We want the volume per atom of Na3Sb (P6_3/mmc) to be 23.931 Å³, within 0.300 Å³. The question is which pressure gives this. Calculations with r2SCAN in VASP answer it. The runs can be done at 0, 2, 4, 6 and 8 GPa. No other settings are possible.

First, a run at 0 GPa. This gives 29.024 Å³. The value so far is too high. We know that pressure lowers the volume per atom. So the next setting is 2 GPa, on the side this points to. It gives 26.791 Å³. A linear estimate from the last two runs gives about 4.6 GPa. The nearest available setting is 4 GPa. There we get 25.264 Å³. Draw a straight line through the last two results. It meets the target near 5.7 GPa. We run at 6 GPa, the closest setting. The result is 24.026 Å³. This meets the target of 23.931 Å³ within the tolerance. The search took four runs.

We now collect the runs in one table. They appear in the order in which they were made.

```
pressure (GPa)	volume per atom (Å³)
0	29.024
2	26.791
4	25.264
6	24.026
```